Looking for the biaxial strain in the (010) plane that puts the mean nearest-neighbour distance of Li3PO4 (Pnma) at 1.699 Å to within 0.001 Å, using PBEsol calculations in VASP 6.6.1. The available settings are limited to 0, +1, +2 and +3 %, and the answer must be sought among these.

First run at 0 %: 1.691 Å. +1 % is the next setting to try, since the current value is too low and stretching a crystal usually moves its atoms apart. It comes out at 1.695 Å. Drawing a straight line through the last two points puts the target near +2.0 %. So next is +2 %: 1.699 Å. That is within the tolerance, so the search stops here after three runs.